The aim here is to find the biaxial strain in the (0001) plane at which AlInAsP (R3m) has a density of 4.28 g/cm³, within 0.01 g/cm³. The density was calculated with PBEsol in GPAW 26.7.0. Runs could be performed only at -1.5, -1, -0.5 and 0 %.

Starting at −1.5 %, we obtain 4.37 g/cm³. Our value is too high. We know that stretching a crystal usually lowers its density, so the next setting to try is −1 %, and it yields 4.34 g/cm³.

Fitting a straight line to the last two points gives an estimate of about 0.00 %. The next run is at the nearest available setting, 0 %, and gives 4.28 g/cm³. This value is close enough to the target of 4.28 g/cm³, and no further runs are needed.